**Density of TiO2 (P4_2/mnm) as a function of biaxial strain in the (001) plane**

We look for the biaxial strain in the (001) plane that brings the density of TiO2 (P4_2/mnm) to 4.08 g/cm³ (tolerance 0.01 g/cm³), calculating with MACE-MPA-0 in MACE. The calculations can be run at -0.5, 0, +0.5 and +1 % and at no other settings.

A first run at 0 % yields 4.14 g/cm³. The value so far is too high. Since stretching a crystal usually lowers its density, the next setting is +1 %, which gives 4.08 g/cm³. That is close enough to the target of 4.08 g/cm³, and no further runs are needed.